I wanted to find the uniaxial strain along z at which CdS (wurtzite) has a pressure of -1.1 GPa (tolerance 0.1 GPa), so I ran the unnamed code with PBEsol at several settings. Runs are possible only at +0.6, +1.2, +1.8, +2.4 and +3 %.

I started at +3 % and got -1.7 GPa.

The last result was too low, and since stretching a crystal lowers the pressure in it, +1.8 % was the sensible next setting. That run gave -1.1 GPa.

Close enough to the target, so I stopped here.